The goal was to identify which of 9 crystals of 5 elements has a band gap of 0.25 eV to within 0.01 eV. For this purpose, the band gap was calculated with PBE+D3 in GPAW, one candidate after another. All calculations were performed on structures that had previously been relaxed with PBE+D3(BJ). For all candidates, the mean atomic mass is available in advance and is summarized below.

| candidate | structure | mean atomic mass (u) |
|---|---|---|
| Bi2Sb2TeSe3S2 | Pm | 109 |
| Ga3In9TeSe6S5 | P31m | 84 |
| Ga6In6TeSe9S2 | P31m | 84 |
| Bi4Sb4Te5Se6S | Pm | 123 |
| BiSbTeSeS | R3m | 114 |
| Bi4Sb4TeSe6S5 | Pm | 104 |
| Bi2Sb2Te2Se3S | Pm | 119 |
| Ga6In6Te2Se9S | P31m | 88 |
| GaIn3TeSe2S | P31m | 91 |

For crystals of 5 elements, a higher mean atomic mass has mostly been found alongside a smaller band gap in earlier results, which informed the order in which candidates were examined. The search started with Ga6In6TeSe9S2, whose band gap comes out as 0.55 eV. The value exceeds the target, and we therefore selected Bi2Sb2TeSe3S2, whose mean atomic mass of 109 u is higher. Its calculation gives 0.25 eV. Its value matches the target of 0.25 eV within the tolerance, so this is the crystal that was sought.